The share of Si replaced by Ge that brings the lattice parameter a of Si (diamond) to 5.48 Å ± 0.01 Å is sought, using PET-OMAD-S in UPET. Calculations can be set up at 0, 25, 50, 87.5 and 100 % and at no other settings.

The first run, at 0 %, gives 5.43 Å. The opening run at the end of the available range fell short of the target. With one side excluded, 50 % is tried next. It gives 5.54 Å. The last two runs, joined by a straight line, meet the target at roughly 23 %. The next run is at 25 %: 5.48 Å. That meets the target within the tolerance. The search stops here after three runs.